The question here concerns ZnCd3Se4 (Pmm2): for what share of Se replaced by S is its lattice parameter a equal to 4.2461 Å, within 0.0100 Å? I address it with PBE, as implemented in the unnamed code. The available data are limited to the settings 0, 25, 50, 75 and 100 %.

A first calculation at 100 % yields 4.0879 Å. I began at one end of the range of settings, and the result there was too low. All remaining candidates lie on the opposite side, so the second run uses 75 %. It gives 4.1531 Å. On a linear estimate from the last two runs, the target lies at about 39 %. The next run was therefore at 50 %, which is as close as the settings allow, and it gives 4.1727 Å. That step was in the right direction but too short. The next run, further on at 25 %, gives 4.2407 Å. The result falls within the tolerance, and four runs were enough to reach it.